One candidate at a time, the ionisation energy is calculated with PBE in GPAW 26.7.0 until one of 15 films that contain arsenic gives 5.5 eV within 0.1 eV.

Candidates and their band gap from prior calculations:

| candidate | crystal structure | film | band gap (eV) |
|---|---|---|---|
| Al3AsP2(100) | I-4m2 | 9.9 Å | 0.9 |
| AlGa4As5(010) | Cm | 8.2 Å | 1.1 |
| Ga3Sb2As(010) | Imm2 | 19.3 Å | 0.2 |
| Al2BAs3(11-20) | P3m1 | 7.7 Å | 0.9 |
| AlInBAs3(11-20) | P3m1 | 5.9 Å | 0.3 |
| Al3GaAs3P(010) | Cm | 4.0 Å | 2.0 |
| SrIn2As2(11-20) | P6_3/mmc | 8.6 Å | 0.2 |
| CuAgAs2Te2(100) | Pmn2_1 | 6.5 Å | 0.7 |
| AlGa2SbAs2(100) | I-4m2 | 8.4 Å | 0.8 |
| Ga3InAs4(010) | Cm | 10.4 Å | 0.9 |
| AlIn2As3(11-20) | P3m1 | 6.4 Å | 0.5 |
| AlGaInAs3(11-20) | P3m1 | 10.4 Å | 0.9 |
| CaGa2As2(11-20) | R-3m | 4.0 Å | 1.0 |
| Ga2AsP(100) | Pmn2_1 | 7.9 Å | 1.2 |
| GaCuAsCl(010) | Cc | 7.9 Å | 1.2 |

For films that contain arsenic, band gap and ionisation energy have mostly risen together in earlier results: a larger band gap, a higher ionisation energy. Candidates are picked accordingly.

The first candidate, SrIn2As2(11-20), gives 3.6 eV.

Being below the target, this result points to a crystal with a larger band gap. Al3GaAs3P(010), whose band gap is 2.0 eV, gives 5.5 eV.

That matches the target within tolerance. The search ends with this crystal.